We want the biaxial strain in the (001) plane at which Cu2AuSn3 (Cm) has a volume per atom of 21.06 Å³, to within 0.03 Å³. The runs below use PBE in the unnamed code. For this question, the choice is limited to -1.5, -0.75, 0, +0.75 and +1.5 %, since those are the only settings at which runs are possible.

A first calculation at 0 % returns 20.90 Å³. At this point the result is too low. It is known that stretching a crystal usually gives it more volume. Following that, the next run uses +1.5 %, and the value there is 21.20 Å³. Fitting a straight line to the last two runs gives about +0.80 %. The nearest available setting, +0.75 %, yields 21.04 Å³. This falls inside the tolerance, so no further runs are needed. In total the search took three runs.